Target: a volume per atom of 35.109 Å³ (tolerance 0.030 Å³) for CdTe (zinc blende), to be reached by adjusting the biaxial strain in the (001) plane. Method r2SCAN, code GPAW. Only the settings -1.5, -0.75, 0, +0.75 and +1.5 % are available for runs.

The search begins at 0 %, which gives 34.952 Å³. Value too low. The correction follows from the fact that stretching a crystal usually gives it more volume, so +1.5 % is run next and gives 35.273 Å³.

A linear estimate from the last two runs puts the target near +0.73 %. The next run is at +0.75 %, the closest setting available, and gives 35.118 Å³. This is within the tolerance, and the search ends after three runs.